Screening crystals of space group P6/mmm for a given mean nearest-neighbour distance

The aim is to find which of 13 crystals of space group P6/mmm has a mean nearest-neighbour distance of 1.9458 Å, within 0.0400 Å. The mean nearest-neighbour distance is calculated for one candidate at a time, with PET-OMAD-S in UPET. Each candidate's mean atomic mass is already available. The values are given below.

```
candidate,mean atomic mass (u)
AuC6,38.43
TaMo2B6,48.63
Sb,121.76
BaScIr6Si4,120.66
Hf,178.49
LaIn3Si2,89.92
BaLaAl4,64.03
ScBe5,15.00
Li5Y,20.60
MgTi3B8,21.20
CaZn5,61.16
KYAg10,100.56
NaHg2,141.39
```

Earlier results for crystals of space group P6/mmm show that those with a higher mean atomic mass mostly have a larger mean nearest-neighbour distance. This guides the choice of candidates.

The first candidate is AuC6. Its mean nearest-neighbour distance comes out as 1.6577 Å. Being below the target, this calls for a candidate with a higher mean atomic mass. BaLaAl4, at 64.03 u, gives 2.9359 Å. Line through the last two results: mean atomic mass ≈ 44.20 u. Nearest candidate left is TaMo2B6 at 48.63 u. It gives 1.9694 Å. The target is reached with TaMo2B6, which gives 1.9694 Å, after three runs.